Which of 14 crystals that contain gallium has a formation energy of −0.72 eV/atom, within 0.03 eV/atom? The formation energy is calculated with PBE in VASP, one candidate at a time. Each candidate's mean atomic mass is already available, as the table shows.

| candidate | structure | mean atomic mass (u) |
|---|---|---|
| Ga3Ag3Sn2 | Pmm2 | 96.3 |
| GaNi2Ge3 | C222_1 | 67.5 |
| Al5GaAs3P3 | Pmm2 | 43.5 |
| Al3GaAs2P2 | Pmm2 | 45.3 |
| Ga2NiTe4 | P-42m | 101.2 |
| ScAlGaBiO6 | R3 | 44.7 |
| Tm3Ga8Co3 | Immm | 88.7 |
| GaPd3Pb2 | R-3m | 133.9 |
| Li2GaPt | F-43m | 69.7 |
| Nb3AlGa2N8 | Pm | 39.8 |
| CaAlGaTe4 | I222 | 92.5 |
| AlGa2N3 | Cc | 34.7 |
| GaIn3Sb2As2 | R3m | 100.9 |
| GaInSb2 | C2/m | 107.0 |

The choice is guided by earlier results for crystals that contain gallium, in which a higher mean atomic mass mostly comes with a higher formation energy. First, Tm3Ga8Co3 is calculated. The result is −0.49 eV/atom. To bring the value down, we pick a crystal whose mean atomic mass is lower: Li2GaPt, at 69.7 u. The result is −0.66 eV/atom. A straight line through the last two results puts the target at a mean atomic mass of about 63.0 u. Among the remaining candidates, GaNi2Ge3 comes nearest, with 67.5 u, and gives −0.23 eV/atom. The rule of thumb fails for GaNi2Ge3, whose result moved away from the target. So the mean atomic mass is not the whole story. We continue the search. Since the value is too high, we choose Al5GaAs3P3, whose mean atomic mass is lower, at 43.5 u. Its result is −0.52 eV/atom. The value exceeds the target, which points to a crystal with a lower mean atomic mass. AlGa2N3 has 34.7 u, and its calculation gives −0.77 eV/atom. The linear estimate from the last two results is a mean atomic mass of about 36.5 u. Of the crystals left, Nb3AlGa2N8, at 39.8 u, is nearest, and it gives −0.72 eV/atom. Its value matches the target of −0.72 eV/atom within the tolerance, and the search stops after six runs.